Problem: find a crystal among 12 crystals of space group Pc with a minimum optical phonon frequency of 166.69 cm⁻¹, within 4.00 cm⁻¹. Method: calculate the minimum optical phonon frequency with PBEsol in the unnamed plane-wave code, candidate by candidate. From earlier calculations we know the mean nearest-neighbour distance of each candidate. These values are collected below.

| candidate | mean nearest-neighbour distance (Å) |
|---|---|
| PdPtI4 | 2.602 |
| ZrWO4 | 2.033 |
| Mg2SiGeN4 | 1.859 |
| TaNbP2 | 2.513 |
| HfTiO4 | 1.908 |
| TiVO4 | 1.847 |
| La2ZnPd2Sn | 2.712 |
| ZrSnO4 | 2.034 |
| ZrVO4 | 1.898 |
| PdPtCl4 | 2.290 |
| PdPtBr4 | 2.432 |
| ZrTiO4 | 1.909 |

The choice is guided by earlier results for crystals of space group Pc, in which a larger mean nearest-neighbour distance mostly comes with a lower minimum optical phonon frequency.

1. Our first choice is PdPtBr4, and its minimum optical phonon frequency is 32.27 cm⁻¹.
2. The value falls short of the target, which points to a crystal with a smaller mean nearest-neighbour distance. Mg2SiGeN4 has 1.859 Å, and its calculation gives 168.00 cm⁻¹.

Since this result lies within the tolerance, this crystal is the one sought.